Calculations with PET-OMat-S in UPET are used to find which of 11 crystals that contain ruthenium has a mean nearest-neighbour distance of 2.519 Å to within 0.010 Å, treating one candidate at a time.

The table below gives the known mean atomic mass of every candidate.

```
candidate              mean atomic mass (u)
RuMoSi (half-Heusler)                 75.03
Co2Ru4WMo (P-6m2)                    100.24
TaCo2Ru2Mo (Imm2)                     99.48
NiAgRu2 (R-3m)                        92.18
Ni2PtRu (R-3m)                       103.38
CoRuSi4 (R-3m)                        45.39
Al3RhRu2 (P4/mmm)                     64.33
IrRu3 (Cu3Au type)                   123.86
HfTiNbRuN4 (P2/m)                     59.55
FeRuTe2Se2 (P2/m)                     95.01
Co3RuSi8 (Cmmm)                       41.88
```

Among crystals that contain ruthenium, earlier results indicate that a higher mean atomic mass mostly goes with a larger mean nearest-neighbour distance. The search uses this as a guide. The first candidate is NiAgRu2, with a calculated mean nearest-neighbour distance of 2.585 Å. To bring the result down, a candidate with a lower mean atomic mass is needed. The next calculation is for RuMoSi, with a mean atomic mass of 75.03 u, and gives 2.514 Å. With this result inside the tolerance, the search identifies this crystal as the one sought.